Control of maximum gap near the Fermi level in SiC (P3m1) by share of Si replaced by P

For SiC (P3m1), the share of Si replaced by P is sought at which the maximum gap near the Fermi level equals 1.1 eV to within 0.1 eV. Each run uses PBE in the unnamed code. Calculations are available only at 0, 2.86, 5 and 20 %.

We start at 5 %, which gives 1.6 eV. This exceeds the target. A second run at 2.86 % is needed to find the direction, and it gives 1.7 eV. A straight line through the last two runs reaches the target at about 15.7 %. The nearest available setting is 20 %, which gives 1.1 eV. The target is reached at 20 %, where the value is 1.1 eV. In total, three runs were made.